**Picking a crystal by density from among crystals of space group Cmcm**

Among 12 crystals of space group Cmcm, we are looking for one with a density of 9.6 g/cm³, within 0.3 g/cm³. We compute the density for one crystal after another, using MACE-MPA-0 in MACE. The mean atomic mass is known for each crystal on the list:

```
candidate	mean atomic mass (u)
Li4TiO4	15.5
WSiGe	94.9
MoB	53.4
HfGe	125.6
Au2PbP2	132.6
Ti2W	93.2
CoMo3B3	54.2
Hf3N2O3	76.4
CdSn2O5	53.7
Hf2ZnO5	62.8
VB	30.9
Ti3O5	27.9
```

Earlier results give a useful rule for crystals of space group Cmcm: where the mean atomic mass is higher, the density is mostly higher as well. We let this guide the choice.

We start with Au2PbP2, and its density comes out as 10.1 g/cm³. The result exceeds the target, so a lower mean atomic mass is needed. WSiGe has 94.9 u and gives 11.0 g/cm³. WSiGe doesn't follow the rule of thumb, since its result lies further from the target. So there is more to it than the mean atomic mass. Since the result exceeds the target, the next candidate is chosen with a lower mean atomic mass. This is Hf3N2O3, with a mean atomic mass of 76.4 u, and its calculation yields 9.0 g/cm³. Linearly, the last two results point to a mean atomic mass near 82.0 u. The closest candidate still open is Ti2W at 93.2 u, which gives 9.6 g/cm³. This result is close enough to 9.6 g/cm³, which makes it the crystal we were after.